# Which thickness of a hydrogen-capped film with (110) faces gives SiC (zinc blende) the wanted band gap

For SiC (zinc blende), the thickness of a hydrogen-capped film with (110) faces is varied until the band gap comes within 0.01 eV of 1.92 eV. All runs use WC in Quantum ESPRESSO. All calculations start from structures that had been relaxed with r2SCAN. No setting other than 4.6, 6.2, 7.7 and 9.2 Å is open for a run.

At 6.2 Å, the first result is 2.37 eV. The result is too high. With only one point, the direction is unknown. A second run at 4.6 Å gives 2.58 eV. Wrong direction. The search switches to 7.7 Å. There the value is 1.95 eV. The direction was right, the distance too short. A run at 9.2 Å gives 1.93 eV. That is within the allowed distance from 1.92 eV. The search is complete.